## Finding a wanted effective electron mass among crystals of space group R-3

This search asks which of 11 crystals of space group R-3 has an effective electron mass of 0.484 mₑ to within 0.060 mₑ. Candidates are calculated one by one with rev-vdW-DF2, using VASP 6.6.1.

Here are the band gaps of the candidates, from calculations done before.

```
candidate  band gap (eV)
ZnPTe3               0.5
AgBiP2Se6            1.1
CdPTe3               0.4
CdPSe3               1.1
AsI3                 1.9
Sn2S3O12             2.8
Ge2H2O3              4.2
Si2H2O3              6.1
GeSiO3               2.8
Si3SnO6              1.1
HfSnO3               2.3
```

Earlier work on crystals of space group R-3 shows that their effective electron masses mostly grow with their band gaps, so the band gap of a candidate is a fair guide to its effective electron mass. The search begins with Si2H2O3. Its calculated effective electron mass is 1.246 mₑ. We need a lower value, so we choose Ge2H2O3 with its smaller band gap of 4.2 eV. It gives 1.057 mₑ. Too high, so we pick a smaller band gap. For GeSiO3, with 2.8 eV, we get 0.967 mₑ. The result is above the target. Next is AsI3, with a smaller band gap of 1.9 eV, which gives 0.463 mₑ. This crystal is the one we were looking for.